**Tuning the electron affinity of AlN (zinc blende) by changing the thickness of a film with (110) faces**

In this example we wanted to know at which thickness of a film with (110) faces the electron affinity of AlN (zinc blende) reached 3.177 eV, within 0.030 eV. We answered this with HSE06@PBE calculations in GPAW 26.7.0. The structures used here came from an earlier relaxation with r2SCAN. We restricted ourselves to 4.6, 6.2, 7.7 and 9.3 Å, because no calculations could be carried out at any other setting.

We began with a run at 9.3 Å, which gave 2.650 eV. We had started at one end of the range, and the result there was already too low. Because no setting lay further out on that side, the search could only continue in the other direction. The next run used 7.7 Å and returned 2.753 eV. The last step went the right way but not far enough. We moved further, to 4.6 Å, and got 3.196 eV. That result fell within the tolerance of the target, and we ended the search after three runs.